### Biaxial strain in the (010) plane needed for a target Fermi velocity of MoB (Cmcm)

For MoB (Cmcm), the Fermi velocity depends on the biaxial strain in the (010) plane. Runs with WC in Elk find the biaxial strain in the (010) plane that gives 5.713 ×10⁵ m/s, within 0.007 ×10⁵ m/s. The structures used here come from a relaxation with r2SCAN. That step came first. Only the settings -0.5, 0, +0.5 and +1 % can be computed.

First run at 0 %. Result: 5.798 ×10⁵ m/s. This is too high. The direction is not yet known, so a second run is made at -0.5 %. It gives 5.858 ×10⁵ m/s. Drawing a straight line through the last two results points to about +0.71 %. The next run is at +0.5 %, the nearest possible. It gives 5.749 ×10⁵ m/s. A linear estimate from the last two runs gives about +0.83 %. The run is made at +1 %, the nearest setting. Result: 5.712 ×10⁵ m/s. The result is close enough to the target. No further run is needed.